The question addressed here is at which biaxial strain in the (110) plane the Fermi velocity of NiO (rock salt) reaches 2.907 ×10⁵ m/s, within 0.010 ×10⁵ m/s, and calculations with VASP at the PBE level are used to answer it. In practice this question can only be addressed at -1.6, -0.8, 0, +0.8 and +1.6 %, since these are the only settings at which runs are possible.

The first run, at 0 %, gives 2.885 ×10⁵ m/s.

The result falls short of the target, but one run alone does not reveal which way to move, so a further calculation at +1.6 % follows and gives 2.783 ×10⁵ m/s.

The last step went the wrong way, so the next run is made on the other side, at -0.8 %, giving 2.934 ×10⁵ m/s.

The search thus closed without success. Between the adjacent settings -0.8 % and 0 % the result passes through the target of 2.907 ×10⁵ m/s, yet neither of them lies within the tolerance. The nearer is 0 %, which gives 2.885 ×10⁵ m/s, and linear interpolation between the two results points to a setting of about -0.36 %.